For TaRuSb (half-Heusler), the share of Ta replaced by Nb is sought that gives a density of 11.718 g/cm³, with a tolerance of 0.100 g/cm³. All runs use PET-OMAD-S in UPET. Calculations can be carried out at the following settings only: 0, 25, 50, 75 and 100 %.

Starting at 100 %, the calculation yields 9.138 g/cm³. Since the result at the extreme setting was already too low, the search continues on the one remaining side with 50 %, which gives 10.409 g/cm³.

Right direction, insufficient step. Next run at 0 %: 11.678 g/cm³. This is within the tolerance, and the search ends.